Which biaxial strain in the (0001) plane brings the density of Sb2Te2S (P3m1) to 6.10 g/cm³, within 0.01 g/cm³? PET-MAD-S 1.6+D3(BJ) calculations in UPET 0.3.1 give the answer. Calculations can be done at -3.6, -2.4, -1.2 and 0 % and at no other settings.

First run at 0 %: 5.95 g/cm³.

Stretching a crystal usually lowers its density. With the current value too low, the next setting is -2.4 %, which yields 6.10 g/cm³.

That is close enough to the target of 6.10 g/cm³, and the search stops after two runs.